**A search among crystals of space group Imm2 for a specified effective hole mass**

This brief records a search among 9 crystals of space group Imm2 for an effective hole mass of 0.21 mₑ (tolerance 0.04 mₑ). Each candidate is calculated in turn with VASP at the PBEsol level. For each candidate, the band gap has already been calculated. These values are as follows.

<table>
<tr><th>candidate</th><th>band gap (eV)</th></tr>
<tr><td>AlGaBP3</td><td>0.6</td></tr>
<tr><td>Mg5ZnHg2Se4S4</td><td>1.3</td></tr>
<tr><td>MgZnCdO3</td><td>0.7</td></tr>
<tr><td>Cs5RbO6</td><td>1.7</td></tr>
<tr><td>MgPb2TeSe2</td><td>0.6</td></tr>
<tr><td>Mg2Cd2SiSnO8</td><td>1.3</td></tr>
<tr><td>CsKAgBiI5Br</td><td>0.7</td></tr>
<tr><td>Cd7Se6S</td><td>0.5</td></tr>
<tr><td>Si11Ge3</td><td>0.4</td></tr>
</table>

Previous calculations on crystals of space group Imm2 show that a larger effective hole mass is mostly found together with a larger band gap. The next candidate is chosen with this in mind. The first candidate is Mg2Cd2SiSnO8, with an effective hole mass of 1.16 mₑ. Since the value exceeds the target, the next candidate has a smaller band gap. This is Si11Ge3 (0.4 eV), which yields 0.20 mₑ. With this result inside the tolerance, the crystal is identified and the search stops.